The search looks among 15 crystals of three elements for one with a shear modulus of 105 GPa ± 4 GPa. Candidates are calculated one by one with SevenNet-l3i5+D3(BJ) in SevenNet. The candidates and their mean nearest-neighbour distances, as obtained in earlier calculations, are as follows.

```
candidate	mean nearest-neighbour distance (Å)
Al2SeS (R3m)	2.39
AlInAs2 (I-42d)	2.51
ZrHf2S6 (C2/m)	2.54
Ge2SeS3 (P3m1)	2.44
Ga4Se3S (P3m1)	2.44
SiSn3O8 (C2/m)	1.91
Sr4SeS3 (Pm-3m)	3.03
ScAlO3 (R3)	1.93
ScInN2 (P4/mmm)	2.28
LaScF6 (P-3m1)	2.22
ZrHfO4 (Pmmn)	2.08
ZrHfO4 (Cmmm)	2.09
GaInSe2 (Pm)	2.53
Ge3Sn3N8 (Imm2)	2.01
Mg7Se2S5 (I-4m2)	2.46
```

Earlier results show a trend for crystals of three elements. Those whose mean nearest-neighbour distance is larger mostly have a lower shear modulus, and this guides the selection.

For Al2SeS, the first candidate, the shear modulus comes out at 11 GPa.

That is too low, so a crystal with a smaller mean nearest-neighbour distance comes next: SiSn3O8, with a mean nearest-neighbour distance of 1.91 Å. It gives 103 GPa.

This value matches the target of 105 GPa within the tolerance, so the search ends with this crystal.